Task: find which of 12 crystals of two elements has a formation energy of −2.780 eV/atom, within 0.050 eV/atom. Formation energy calculated one candidate at a time with PBE in Quantum ESPRESSO. Candidates with their known mean atomic mass:

| candidate | structure | mean atomic mass (u) |
|---|---|---|
| Nb3B2 | P4/mbm | 60 |
| Al7Cu | R-3m | 32 |
| Au3Pd | C2/m | 174 |
| SiGe | P3m1 | 50 |
| Li2Pd | R3m | 40 |
| Cs2Mo | Pnma | 121 |
| SiSn | wurtzite | 73 |
| Au3W | Fm-3m | 194 |
| CaMg2 | P6_3/mmc | 30 |
| SiO2 | P2_1 | 20 |
| InSi | rock salt | 71 |
| TaW3 | Fm-3m | 183 |

Among crystals of two elements, those with a higher mean atomic mass have mostly had a higher formation energy in earlier results, so the search uses mean atomic mass as a guide.

Run 1, Al7Cu: formation energy −0.036 eV/atom.

Above target, so lower mean atomic mass next: SiO2, mean atomic mass 20 u, gives −2.769 eV/atom.

This is the crystal sought. Search closed.